Adjusting biaxial strain in the plane normal to [001] to reach a chosen pressure in AgI (wurtzite)

The pressure of AgI (wurtzite) should come to 1.0 GPa (tolerance 0.1 GPa). The biaxial strain in the plane normal to [001] is varied, and each setting is calculated with PBEsol in the unnamed code. We can set up runs at -3.74, -1.53, -0.27 and +0.44 % and at no other setting.

Starting at +0.44 %, the calculation gives -0.1 GPa. Current value too low. As stretching a crystal lowers the pressure in it, -1.53 % is the setting to try now. It gives 0.4 GPa. Drawing a straight line through the two latest results points to roughly -3.89 %. At -3.74 %, the nearest setting, the value is 1.0 GPa. This meets the target of 1.0 GPa. Search ends.